Calculations with PBEsol in GPAW were used to find the pressure at which MnNi (CsCl type) attains a maximum atomic spin moment of 3.303 μB, within 0.005 μB. Runs are restricted to the settings 0, 4, 8 and 16 GPa.

The search was begun at 0 GPa, where 3.325 μB was obtained. Since the first run, at the outermost setting, gave too high a value, only one direction was left open. Accordingly, 8 GPa was examined next, and 3.279 μB was obtained. A straight line through the last two runs reaches the target at about 3.8 GPa. The nearest available setting, 4 GPa, gave 3.301 μB. As this falls within the tolerance, no further settings were examined.